Which of 13 films that contain mercury has an ionisation energy of 5.83 eV, within 0.05 eV? To answer this, the ionisation energy is calculated candidate by candidate at the PBE level using CP2K 2026.2. The calculations employ structures relaxed in advance with PBEsol.

Previously computed values of the band gap are collected for all candidates in the following table.

\begin{tabular}{lrrr}
\hline
candidate & crystal structure & film & band gap (eV) \\
\hline
Mg3Zn2HgO6(100) & C2 & 9.8 Å & 1.3 \\
Hg5Te2Se2S(11-20) & R3m & 6.6 Å & 0.9 \\
Cd3Hg3TeSe2S3(10-10) & P31m & 12.8 Å & 0.8 \\
ZnHgSeS(11-20) & R3m & 4.1 Å & 1.8 \\
BaSrHgAs2(11-20) & P3m1 & 9.2 Å & 0.9 \\
Cd5HgTe3Se3(010) & Cm & 20.0 Å & 0.6 \\
HgTe(110) & zinc blende & 11.5 Å & 0.4 \\
ZnHgS2(11-20) & P3m1 & 5.9 Å & 1.9 \\
HgS(110) & zinc blende & 16.6 Å & 0.3 \\
Hg5TeSe2S2(100) & Imm2 & 6.5 Å & 0.5 \\
Cd2Hg3Te3Se2(100) & Imm2 & 4.5 Å & 1.6 \\
MnHgSeS(11-20) & P3m1 & 8.3 Å & 0.4 \\
Hg2SeS(010) & Cm & 6.4 Å & 1.2 \\
\hline
\end{tabular}

In the case of films that contain mercury, earlier work shows that a larger band gap is largely associated with a higher ionisation energy, and the search is steered accordingly.

1. The search starts with Hg5Te2Se2S(11-20), yielding 5.07 eV.
2. Since the result lies below the target, the next candidate should have a larger band gap. The choice is Cd2Hg3Te3Se2(100) (1.6 eV), giving 5.09 eV.
3. As this falls short of the target, a crystal with a larger band gap is chosen next: ZnHgS2(11-20), with 1.9 eV, which gives 5.98 eV.
4. From a linear estimate through the last two points, the target should lie at a band gap of approximately 1.8 eV. We therefore calculate ZnHgSeS(11-20) (1.8 eV), the nearest remaining candidate, obtaining 5.73 eV.

On the basis of the results obtained and the rule guiding the search, the sought crystal is expected to have a band gap between 1.8 eV and 1.9 eV. None of the remaining untested candidates falls within this interval, and the search therefore ends without a match after four runs. The closest result was obtained for ZnHgSeS(11-20), at 5.73 eV.